**Finding the biaxial strain in the (001) plane at which La2YAl3O9 (Cmmm) reaches a target band gap**

To answer at which biaxial strain in the (001) plane the band gap of La2YAl3O9 (Cmmm) reaches 3.06 eV within 0.02 eV, runs with PBEsol in Quantum ESPRESSO 7.5 are carried out. Within this work, runs are possible at 0, +0.8, +1.6 and +2.4 % and at no other settings.

Starting at +1.6 %, the calculation gives 2.92 eV. One run does not reveal in which direction a higher value lies, so a second run is made at +0.8 %. The result is 3.06 eV. With this value inside the tolerance, the search is complete after two runs.